This section determines the share of Bi replaced by P at which the volume per atom of Ca4BiSbO (I4mm) reaches 23.1 Å³, within 0.1 Å³. The answer is obtained from revPBE+D3(BJ) calculations in CP2K. The available runs are restricted to the settings 0, 33.3, 66.7 and 100 %.

A first calculation at 33.3 % gives 24.5 Å³. The result lies above the target. To establish the direction, a second calculation is carried out at 66.7 %, which yields 23.8 Å³. The last step moved in the right direction but not far enough. The next run, at 100 %, goes further and gives 23.1 Å³. With this result the target of 23.1 Å³ is met within the tolerance, and the search ends.